Tuning the transverse strain of Cu3SeS2 (P-6m2) through the strain along [0001] under uniaxial stress

To see where the transverse strain of Cu3SeS2 (P-6m2) comes to −0.423 % within 0.050 %, I varied the strain along [0001] under uniaxial stress and calculated each case with SevenNet-l3i5 in SevenNet. Any run I do has to be at one of -2.4, -1.2, +1.2 and +2.4 %, as no other settings are possible.

The first calculation was at −2.4 %. It came out at 0.479 %. The value so far was too high. Since a crystal that is stretched in one direction usually shrinks across it, I knew which side to go to, and the next run at −1.2 % gave 0.233 %. Following a straight line through the last two results, I expected the target near +2.0 %. So I tried +2.4 %, the nearest setting, and got −0.435 %. That falls within the tolerance, so I did not need further runs. It took three runs in all.

I have put all of these runs in a table below, in the order they were done.

```
strain (%)  transverse strain (%)
−2.4                        0.479
−1.2                        0.233
2.4                        −0.435
```